The question is which of 9 crystals of two elements has a minimum direct gap of 1.528 eV within 0.080 eV. To answer it, we calculate the minimum direct gap with LDA in CP2K, taking the candidates one by one.

From earlier calculations we already know the mean nearest-neighbour distance of each candidate, as listed in the following table.

| candidate | mean nearest-neighbour distance (Å) |
|---|---|
| SiGe (wurtzite) | 2.37 |
| SiSn (wurtzite) | 2.56 |
| Si3Ge (R3m) | 2.34 |
| Y2O3 (P2_1/m) | 2.22 |
| SiGe11 (P3m1) | 2.41 |
| ZnI2 (P4_2/nmc) | 2.60 |
| AgBr (wurtzite) | 2.63 |
| InTe (R3m) | 2.79 |
| GaS (P6_3/mmc) | 2.31 |

Since earlier results for crystals of two elements mostly pair a larger mean nearest-neighbour distance with a smaller minimum direct gap, we can use the mean nearest-neighbour distance to steer the search among these candidates.

We start with SiGe11, whose minimum direct gap comes out as 0.357 eV.

Since the value is too low, the search turns to a smaller mean nearest-neighbour distance, choosing Y2O3 (2.22 Å). It gives 2.624 eV.

By a linear estimate from the last two results, the target should lie at a mean nearest-neighbour distance of about 2.31 Å. The candidate left that comes nearest is GaS, with 2.31 Å, and its result is 1.569 eV.

This crystal thus meets the target of 1.528 eV within the tolerance, and the search is complete after three runs.